The volume per atom of FeNi2Pt3 (Pmmm) should come to 13.734 Å³, within 0.010 Å³. The biaxial strain in the (001) plane that achieves this is sought with PET-OMat-S in UPET 0.3.1. At 0, +0.5, +1 and +1.5 % a run is possible, and at no other setting.

A first calculation at 0 % returns 13.564 Å³.

Because stretching a crystal usually gives it more volume, a value that is too low calls for a move toward +1 %. There the result is 13.730 Å³. Here the search ends, since the result is within the tolerance.